## Searching crystals that contain niobium for a chosen formation energy

The task is to find which of 15 crystals that contain niobium has a formation energy of −2.447 eV/atom, within 0.100 eV/atom. The formation energy is calculated for one candidate at a time with MACE-MPA-0 in MACE.

For each candidate, the mean nearest-neighbour distance is already available from earlier calculations. The values are as follows.

```
candidate    structure  mean nearest-neighbour distance (Å)
Nb2CoCu         P4/mmm                               2.6938
NbWGe4          P4/mmm                               2.7405
LiNbO3            Amm2                               1.8954
Nb4VSi          P4/mcc                               2.6453
Nb3Co3SiGe2        P-6                               2.4607
KNbS2         P6_3/mmc                               2.6688
Ba2ZrNbO6       P4/mmm                               2.2613
Nb4NiSi         P4/mcc                               2.5993
NbPb2BiO6       P4/mmm                               2.2449
NbV2B2C          P-3m1                               2.1597
NbNi3         P6_3/mmc                               2.5437
TiNbO4            R-3m                               2.1418
CsNbO3            Amm2                               2.1079
Nb4FeSi         P4/mcc                               2.5858
NbSn2             Fddd                               2.8918
```

In earlier results for crystals that contain niobium, the formation energy has mostly been higher where the mean nearest-neighbour distance is larger, so the mean nearest-neighbour distance serves as a guide for picking candidates. For the first candidate, NbPb2BiO6, the calculation gives −1.588 eV/atom. The result is above the target. We move to a crystal with a smaller mean nearest-neighbour distance, CsNbO3 at 2.1079 Å, and obtain −2.470 eV/atom. This is the crystal the search was looking for.